For WMoO6 (Amm2), the pressure is sought that gives a band gap of 2.92 eV to within 0.01 eV. Each setting is evaluated with HSE06@PBE in GPAW. For the relaxation of the structures, which was done first, PBE was used. Calculations are available only at 0, 1.5, 3, 4.5 and 6 GPa, so the question can be answered only for these settings.

For the first run, at 0 GPa, the value obtained is 3.05 eV. Because the opening run at the extreme end of the range already produced a value above the target, the search could move in one direction only. At 3 GPa the result was 2.95 eV. From a straight line through the latest two points, the target is expected at about 3.9 GPa. The next run therefore uses 4.5 GPa, the closest available setting, and yields 2.92 eV. In total three runs were needed, as this result falls within the tolerance.

All calculations made in the course of the search appear in the following table, in chronological order.

```
pressure (GPa)  band gap (eV)
0                        3.05
3                        2.95
4.5                      2.92
```